Finding a crystal with a target density of states near the Fermi level among films that contain silicon

Suppose we need a density of states near the Fermi level of 0.342 states/eV per atom, within 0.020 states/eV per atom, and have 13 films that contain silicon to choose from. Using PBE in CP2K, we calculate the density of states near the Fermi level of one candidate after another. We start from the mean nearest-neighbour distance values of the candidates, which come from earlier calculations:

| candidate | crystal structure | film | mean nearest-neighbour distance (Å) |
|---|---|---|---|
| NiPdSi2(010) | Pmn2_1 | 16.1 Å | 2.357 |
| AlPd4Si3(100) | – | 11 Å, Al at the surface | 2.448 |
| Pt2Si(100) | I4/mmm | 6.0 Å | 2.446 |
| Ni3PdSi4(001) | – | 11 Å, Pd at the surface | 2.297 |
| NiPdSiGe(010) | Pmc2_1 | 11.9 Å | 2.384 |
| CaSi(001) | Cmcm | 3.9 Å | 2.681 |
| SiGeSn2(010) | – | 8 Å, Sn at the surface | 2.603 |
| Ti2WSi3Ge3(100) | – | 8 Å, Ge at the surface | 2.586 |
| Hf2Ti2Si6GeSn(100) | – | 9 Å, Sn at the surface | 2.570 |
| TiPdSi2(100) | P2_1/m | 9.7 Å | 2.454 |
| TiSiGe(001) | C2/c | 6.5 Å | 2.578 |
| TiIrSi2(010) | Pmc2_1 | 9.3 Å | 2.404 |
| TaSiGe(0001) | P3_212 | 6.6 Å | 2.626 |

Among films that contain silicon, a larger mean nearest-neighbour distance mostly goes with a higher density of states near the Fermi level, according to earlier results. This helps us choose.

1. Candidate one is Hf2Ti2Si6GeSn(100), and its density of states near the Fermi level is 0.541 states/eV per atom.
2. This lies above the target. A crystal with a smaller mean nearest-neighbour distance comes next, namely TiPdSi2(100) (2.454 Å), and the result is 0.533 states/eV per atom.
3. Since the value is too high, the next candidate has a smaller mean nearest-neighbour distance: NiPdSi2(010) with 2.357 Å, giving 0.403 states/eV per atom.
4. Fitting a straight line to the last two points suggests a mean nearest-neighbour distance of about 2.311 Å. The candidate closest to that is Ni3PdSi4(001) (2.297 Å): 0.341 states/eV per atom.

So this is the crystal we wanted, found after four runs.